## Finding the biaxial strain in the (010) plane that gives Ti2Al3Cu (Cm) a chosen strain normal to the plane

The aim here is to find the biaxial strain in the (010) plane that gives Ti2Al3Cu (Cm) a strain normal to the plane of -1.830 %, within 0.200 %. All runs use MACE-MPA-0, in MACE 0.3.16. The calculations cover only the settings -1.5, -0.75, +0.75 and +1.5 %.

Starting at -0.75 %, the value is 0.888 %. The next run uses +1.5 % and gives -1.835 %. This choice follows from the last result, which was too high, and from the fact that a crystal that is stretched in a plane usually gets thinner across it. That is within the tolerance, so no further run is needed. Interpolation between the runs puts the exact value of -1.830 % at about +1.496 %.